The goal here is to find, among 10 crystals with the cubic Laves structure, a crystal with an elastic constant C44 of 81.0 GPa, within 2.0 GPa. Each candidate is calculated separately with PBE in the unnamed plane-wave code. From earlier calculations, the candidates have the following values of mean nearest-neighbour distance.

| candidate | mean nearest-neighbour distance (Å) |
|---|---|
| SrAl2 | 3.0993 |
| TaV2 | 2.6668 |
| ZrZn2 | 2.7650 |
| V2W | 2.6159 |
| TaZn2 | 2.6557 |
| V2Mo | 2.6205 |
| ZrV2 | 2.7490 |
| NbZn2 | 2.6643 |
| HfZn2 | 2.7478 |
| YAl2 | 2.9447 |

Earlier results for crystals with the cubic Laves structure show that those with a larger mean nearest-neighbour distance mostly have a lower elastic constant C44. We use this to guide the choice of the next candidate.

For TaZn2, the first candidate, the calculated elastic constant C44 is 92.2 GPa. Since the result is above the target, we look for a larger mean nearest-neighbour distance. ZrV2, at 2.7490 Å, gives 7.3 GPa. The linear estimate from the last two results is a mean nearest-neighbour distance of about 2.6680 Å. The closest remaining candidate is TaV2, with 2.6668 Å, and it yields 33.5 GPa. The value lies below the target. We therefore choose a crystal with a smaller mean nearest-neighbour distance, namely NbZn2 (2.6643 Å), which gives 82.1 GPa. Since this is close enough to 81.0 GPa, we have found the crystal and stop here after four runs.